The question is which strain along [100] under uniaxial stress gives OsP2 (Pnnm) a volume per atom of 14.70 Å³, within 0.01 Å³. It is answered by calculations with PBEsol, carried out in CP2K 2026.2. Calculations are available only at the following settings: -2, -1, 0, +1 and +2 %.

Starting at 0 %, the result is 14.63 Å³.

Because stretching a crystal usually gives it more volume, a value that is too low points the search towards +2 %, where the result is 14.77 Å³.

A straight line through the last two runs reaches the target at about +1.0 %. The nearest available setting is +1 %, which gives 14.70 Å³.

This is within the tolerance, and the search ends after three runs.